Search over number of layers for a target band gap in SnSeS (P3m1)

At which number of layers does the band gap of SnSeS (P3m1) come to 0.482 eV, within 0.010 eV? We answer this with calculations using LDA in Quantum ESPRESSO 7.5. The structures come from a prior relaxation with PBE+D3(BJ). We restrict the calculations to the settings 1, 2, 3 and 4 layers, since the setup admits no others.

The first run, at 2 layers, gives 0.639 eV.

The result exceeds the target. We test 4 layers to learn which way the value moves and get 0.488 eV. The result meets the target of 0.482 eV within the tolerance, so the search stops here.